Finding the biaxial strain in the (111) plane at which Y2Ti2O7 (Fd-3m) reaches a target in-plane stress

For Y2Ti2O7 (Fd-3m), an in-plane stress of 5.632 GPa is wanted, within 0.600 GPa. The biaxial strain in the (111) plane that gives it is found from PET-MAD-S 1.6 calculations in UPET 0.3.1. The runs are limited to -1.6, -0.8, +0.8 and +1.6 %.

At +0.8 %, a first value of 2.814 GPa is obtained. +1.6 % is chosen next. The reason is that the current value is too low and more stretching needs more tensile stress. The run at +1.6 % gives 5.433 GPa. This is within the tolerance, and the search ends.